Calculations with PBEsol in VASP are used to find the pressure at which the lattice parameter c of Hf2Ti3SiCN3 (Imm2) comes to 17.7905 Å, within 0.0200 Å. The available runs cover 0, 1.5, 3, 4.5 and 6 GPa and nothing in between.

A first run at 6 GPa returns 17.6710 Å. So far the result is too low, and pressure usually shortens the lattice parameters. That points the search toward 4.5 GPa, where the value becomes 17.7952 Å. This result falls inside the tolerance, and the search stops here.